Finding the biaxial strain in the (110) plane that gives Fe6CoPt (P4/mmm) a chosen mean nearest-neighbour distance

We want to find the biaxial strain in the (110) plane at which Fe6CoPt (P4/mmm) has a mean nearest-neighbour distance of 2.474 Å, give or take 0.002 Å. To do so, we run calculations with EAM in LAMMPS 22 Jul 2025. It helps to keep in mind that the calculations cover just -3, -1.5, 0, +1.5 and +3 %, and nothing beyond these settings.

A first calculation at 0 % yields 2.455 Å. With the current result too low, physics offers a clear hint: stretching a crystal usually moves its atoms apart. Following that hint, the search moves to +3 %, which gives 2.474 Å. This result is within the tolerance, which brings the search to an end.